We look for the pressure at which the electron–phonon coupling constant of In2Au (antifluorite) reaches 0.30, within 0.01, using PBEsol in the unnamed code. Runs can only be done at 0, 2, 4 and 8 GPa.

The first run, at 0 GPa, gives 0.38. Because the first run already sat at one end of the range and came out too high, the search can only move to one side. With 2 GPa, the result is 0.36. A straight line through the last two runs reaches the target at about 8.0 GPa. The nearest available setting is 8 GPa, which gives 0.30. Since this falls within the tolerance, no further run is needed.